### Finding the biaxial strain in the (0001) plane that gives AlWN2 (P3m1) the wanted mean nearest-neighbour distance

At which biaxial strain in the (0001) plane does the mean nearest-neighbour distance of AlWN2 (P3m1) reach 1.888 Å, within 0.001 Å? To answer this, we ran r2SCAN calculations in VASP 6.6.1. We only have calculations at -1.2, 0, +1.2 and +2.4 %, so those are the settings to choose from.

The search begins at 0 %, with a result of 1.895 Å.

The value so far is too high. Since stretching a crystal usually moves its atoms apart, the next setting to try is −1.2 %, which gives 1.888 Å. That is within the tolerance, so the search stops here.